The question here is at which share of Te replaced by Se the transverse speed of sound of CdTe (zinc blende) reaches 1.682 km/s, within 0.005 km/s. We'll answer it with LDA calculations in VASP. We can only run it at 0, 25, 50, 75 and 100 %, so those are the settings to pick from.

At 50 %, the result is 1.605 km/s. We're under the target. To see which way things go, we try 75 %, and that gives 1.622 km/s. We're getting closer, but we need to go further. At 100 % we get 1.685 km/s. This is close enough to 1.682 km/s, within the tolerance, so the search is done after three runs. Interpolated between the runs, the setting for exactly 1.682 km/s would be around 98.8 %.